The question is at which pressure the mean nearest-neighbour distance of AlGaAsP (Pmm2) reaches 2.352 Å, within 0.002 Å. I answered it with PBEsol calculations in VASP. The runs are limited to 0, 1.5, 3 and 4.5 GPa.

At 0 GPa, the first result is 2.394 Å. Right now the value is too high. Since pressure usually brings the atoms closer together, I moved to 3 GPa. The value there is 2.366 Å. The linear estimate from the last two runs is about 4.5 GPa. I used 4.5 GPa, the closest setting, and got 2.353 Å. That result meets the target within the tolerance. No further runs are needed.